This section shows how to search a set of 13 crystals of space group C2 for a volume per atom of 14.61 Å³, within 0.60 Å³. The volume per atom of each candidate is calculated in turn with PBEsol in Quantum ESPRESSO 7.5. The following table lists the known mean atomic mass of each crystal.

```
candidate      mean atomic mass (u)
Si3Ge5Sn2                     68.48
Al3As2PO12                    25.21
TaNb3Sb4                     118.34
La3YTa2Nb2O16                 54.56
La2TaNbO8                     56.64
Ti2WMoSi4Ge4                  64.87
Mg4Hg2Te4SeS                  93.32
Mg3ZnHg2O6                    52.96
Al2GaIn5S8                    59.64
HfCoNiSi2                     70.46
Li2TaNbO6                     38.37
AlIn4SbAs2P2                  81.98
AgAsO2                        53.70
```

Among crystals of space group C2, a higher mean atomic mass has mostly gone together with a larger volume per atom in earlier results. This helps us decide which candidate to try next.

Our starting candidate is Al3As2PO12, whose volume per atom is found to be 13.65 Å³. This is too low, so we next choose a crystal with a higher mean atomic mass: Li2TaNbO6, whose mean atomic mass is 38.37 u. It gives 11.88 Å³. This is a step in the wrong direction, although the rule of thumb suggested otherwise. The mean atomic mass is clearly not all that counts, as the case of Li2TaNbO6 shows. Since the value is too low, the next candidate should have a higher mean atomic mass. We take Mg3ZnHg2O6 (52.96 u) and find 13.50 Å³. If we draw a straight line through the last two results, we expect the target near a mean atomic mass of 62.96 u. The closest remaining crystal is Ti2WMoSi4Ge4 (64.87 u), which yields 14.34 Å³. Its value matches the target of 14.61 Å³ within the tolerance, so this crystal is the one we sought.